The task is to find, among 11 films with (010) faces, a crystal whose ionisation energy is 5.873 eV, with a tolerance of 0.090 eV. Each candidate is calculated in turn using LDA in SIESTA 5.4.2. The crystal structures had been relaxed beforehand with another method, PBEsol.

Each candidate's band gap, known from earlier work of this kind, is given in the table that follows.

```json
[
  {"candidate": "Mg4TeSe3(010)", "crystal structure": "Cm", "film": "6.4 Å", "band gap (eV)": 2.43},
  {"candidate": "Al2GaIn2As5(010)", "crystal structure": "Cm", "film": "6.2 Å", "band gap (eV)": 0.31},
  {"candidate": "Ta2O5(010)", "crystal structure": "Pmmn", "film": "13.0 Å", "band gap (eV)": 0.74},
  {"candidate": "Sr2ZrHfN4(010)", "crystal structure": "C2/m", "film": "8.3 Å", "band gap (eV)": 0.34},
  {"candidate": "AlBPN(010)", "crystal structure": "Cm", "film": "6.1 Å", "band gap (eV)": 1.21},
  {"candidate": "TiPdSi2(010)", "crystal structure": "Pmc2_1", "film": "4.8 Å", "band gap (eV)": 0.17},
  {"candidate": "Na2SO4(010)", "crystal structure": "Fddd", "film": "4.9 Å", "band gap (eV)": 4.61},
  {"candidate": "AlBN2(010)", "crystal structure": "Cm", "film": "8.1 Å", "band gap (eV)": 2.09},
  {"candidate": "YScInN3(010)", "crystal structure": "Imm2", "film": "9.4 Å", "band gap (eV)": 1.15},
  {"candidate": "Li2ScBiS4(010)", "crystal structure": "C2/m", "film": "7.6 Å", "band gap (eV)": 2.26},
  {"candidate": "MgZn3O4(010)", "crystal structure": "Cm", "film": "8.1 Å", "band gap (eV)": 1.87}
]
```

Within films with (010) faces, earlier calculations suggest that a larger band gap usually comes with a higher ionisation energy. That tendency guides which candidate is tried next.

The search begins with TiPdSi2(010), for which the calculation gives 4.782 eV.

As the result lies below the target, the next choice is AlBPN(010), with a larger band gap of 1.21 eV. It gives 5.070 eV.

The last two results, taken on a straight line, point to a band gap of about 4.11 eV. We therefore take Na2SO4(010), whose band gap of 4.61 eV is nearest, and obtain 6.494 eV.

Since the value exceeds the target, the next candidate should have a smaller band gap. This is Mg4TeSe3(010), at 2.43 eV, which yields 5.879 eV.

This crystal meets the requirement, and the search is complete.